Biaxial strain in the (0001) plane as a means of setting the in-plane stress of HfAl2 (P6_3/mmc)

The aim here is to find the biaxial strain in the (0001) plane for which HfAl2 (P6_3/mmc) has an in-plane stress of -5.189 GPa, within 0.500 GPa, using PBEsol calculations in VASP. Runs are limited to -1.6, -0.8, +0.8 and +1.6 %, and no intermediate settings are available.

At -0.8 %, the starting point, the result is -2.398 GPa.
So far the value is too high. It is known that more stretching needs more tensile stress. The search therefore moves to -1.6 %, which gives -5.002 GPa.
The deviation from the target is now within the tolerance. In all, two runs were made.